Using PET-MAD-S 1.6 in UPET, we calculate the maximum zone-centre phonon frequency without LO shift of 14 crystals that contain tellurium one at a time until one reaches 132 cm⁻¹, within 8 cm⁻¹. The table below lists the mean atomic mass of each candidate, which is already known.

| candidate | mean atomic mass (u) |
|---|---|
| Zn2Pb2TeSe2S (P3m1) | 108 |
| SnPb4Te5 (I4/mmm) | 159 |
| In3AuSb2Te2 (P-4m2) | 130 |
| HgSnPb2Te4 (P4/mmm) | 156 |
| Cd6Te3Se2S (C2/m) | 104 |
| Mg5TeSe4 (I-4m2) | 57 |
| CdSn2Pb2Te5 (P4mm) | 140 |
| Mg3SnTe2Se2 (Pmmm) | 76 |
| Na2LiTe3 (Cmcm) | 73 |
| Ge3SnTe4 (C2/m) | 106 |
| Mg3Zn5Te8 (Pmm2) | 89 |
| GaInTe2H2 (Pmm2) | 74 |
| Zn6TeSe3S2 (P3m1) | 68 |
| Zn3Cd2TeSe4 (Imm2) | 86 |

Within crystals that contain tellurium, earlier results link a higher mean atomic mass to a lower maximum zone-centre phonon frequency without LO shift in most cases, which offers a guide for the search.

1. We begin with Ge3SnTe4, for which the calculation gives 152 cm⁻¹.
2. This is too high, so a crystal with a higher mean atomic mass is chosen next: Zn2Pb2TeSe2S, with a mean atomic mass of 108 u. It gives 275 cm⁻¹.
3. Against the guiding tendency, Zn2Pb2TeSe2S ends up further from the target, a reminder that the mean atomic mass is not all that counts. We carry on. As the value is too high, the next candidate should have a higher mean atomic mass. For In3AuSb2Te2, with 130 u, the calculation gives 177 cm⁻¹.
4. Fitting a straight line to the last two results places the target at a mean atomic mass of about 140 u. Among those left, CdSn2Pb2Te5 with 140 u comes closest, and the calculation returns 134 cm⁻¹.

Since this result falls within the tolerance, this is the crystal that was sought, found after four runs.